YAl2In2N5 (Cm): choice of strain along [010] under uniaxial stress for a target effective hole mass

For YAl2In2N5 (Cm), the strain along [010] under uniaxial stress is varied until the effective hole mass comes within 0.06 mₑ of 1.71 mₑ. All runs use PBE in VASP. Only -2, -1, 0, +1 and +2 % can be used as settings.

At 0 %, the first result is 1.53 mₑ.

The result is too low. With only one point, the direction is unknown. A second run at +1 % gives 1.85 mₑ. The target of 1.71 mₑ is bracketed by 0 % and +1 %. These are adjacent settings. Neither result lies within the tolerance. +1 % gives the closest value, 1.85 mₑ. On a straight line between the two, the target is reached at about +0.6 %.